For GaAs (zinc blende), the task is to find the share of As replaced by P at which the Young's modulus comes to 97.6 GPa, give or take 1.0 GPa. The runs were done with PET-OMAD-S in UPET. One thing to be aware of is that the setting cannot be varied freely. Runs are possible at 0, 25, 50, 75 and 100 % and at no other values.

At 75 %, the starting point, the result is 105.7 GPa. This is above the target. With only one point it is not clear in which direction to move, so I tried 50 % next, which gives 103.5 GPa. The value moved toward the target, though not far enough. Going further, to 25 %, gives 97.6 GPa. This is close enough to the target of 97.6 GPa, and the search ends after three runs.

If it helps, this table lists each run from the first to the last.

```
share replaced (%)  Young's modulus (GPa)
75                                  105.7
50                                  103.5
25                                   97.6
```